# Which of the crystals that contain titanium has the wanted formation energy?

Which of 13 crystals that contain titanium has a formation energy of -2.83 eV/atom, within 0.10 eV/atom? We calculate the formation energy with PBEsol in the unnamed plane-wave code, one candidate at a time. For each candidate, the mean nearest-neighbour distance is available from earlier calculations:

\begin{tabular}{lr}
\hline
candidate & mean nearest-neighbour distance (Å) \\
\hline
BaSrZrTiO6 (F-43m) & 2.1524 \\
Ba3ZrTi2O9 (P4/mmm) & 2.1564 \\
TiSiS4 (I4\_1/amd) & 2.1808 \\
HfTiSi3Ge (C2) & 2.5989 \\
Mg2TiSiO6 (R3) & 1.8565 \\
KLaTiO4 (P4/nmm) & 2.1082 \\
Ti4Ni3RuSi4 (Pm) & 2.3944 \\
Ti2AlPt (I4/mmm) & 2.7100 \\
Ti2CN (Pmmn) & 2.1127 \\
ZrHf2TiN4 (C2/m) & 2.1995 \\
Ti5Te2Se2 (C2/m) & 2.6162 \\
TiTa2VC2 (P3m1) & 2.1146 \\
Ti2VSi2 (P4/mbm) & 2.4449 \\
\hline
\end{tabular}

The choice is guided by earlier results for crystals that contain titanium, in which a larger mean nearest-neighbour distance mostly goes with a higher formation energy.

The first candidate is Ti2CN, and its formation energy comes out as -1.46 eV/atom.

The result is too high. Going to a smaller mean nearest-neighbour distance leads us to Mg2TiSiO6 (mean nearest-neighbour distance 1.8565 Å), with a result of -2.90 eV/atom.

This matches the target of -2.83 eV/atom within the tolerance, so this crystal is the one we were looking for, found after two runs.